### Selecting from crystals of space group I4/m by their band gaps

The search concerns 11 crystals of space group I4/m, and the goal is a band gap of 5.1 eV, within 0.2 eV. With PBE0 in VASP 6.6.1, the candidates are calculated one at a time. For the structures themselves, a prior relaxation with PBEsol was used. For every candidate the mean atomic mass is known in advance. The values are given below.

```json
[
  {"candidate": "Ca2HfSnO6", "mean atomic mass (u)": 47},
  {"candidate": "In2Te5", "mean atomic mass (u)": 124},
  {"candidate": "PbTiO3", "mean atomic mass (u)": 61},
  {"candidate": "Sr2ZrHfO6", "mean atomic mass (u)": 54},
  {"candidate": "Sr2HfSnO6", "mean atomic mass (u)": 57},
  {"candidate": "ScAlBi2O6", "mean atomic mass (u)": 59},
  {"candidate": "Sr2TiSnO6", "mean atomic mass (u)": 44},
  {"candidate": "Sr2HfTiO6", "mean atomic mass (u)": 50},
  {"candidate": "Sr2ZrTiO6", "mean atomic mass (u)": 41},
  {"candidate": "La2ScAlO6", "mean atomic mass (u)": 45},
  {"candidate": "B2Te5", "mean atomic mass (u)": 94}
]
```

In the search that follows, one guide is the trend seen earlier for crystals of space group I4/m: where the mean atomic mass is higher, the band gap is mostly smaller.

We begin with Ca2HfSnO6, which gives 6.6 eV. Since the value exceeds the target, the search moves to ScAlBi2O6, whose mean atomic mass of 59 u is higher. Its result is 2.8 eV. With the last value too low, Sr2HfTiO6 is taken next, as its mean atomic mass (50 u) is lower. The calculation yields 5.1 eV. This crystal is the one sought, and the search ends after three runs.